My goal was a band gap of 0.244 eV for GeSnSe2 (Pmn2_1), within 0.010 eV, by adjusting the biaxial strain in the (010) plane. I did the calculations in GPAW 26.7.0 at the WC level. All structures had been relaxed with rev-vdW-DF2 first, and I used them as they were. Any run I do has to be at one of -0.8, 0, +0.8 and +1.6 %, as no other settings are possible.

I began with 0 %, which gave 0.419 eV. The value was above the target. Since a single run doesn't show the direction, I made a second one at -0.8 %, which gave 0.247 eV. This is close enough to 0.244 eV, and the search ended with that run.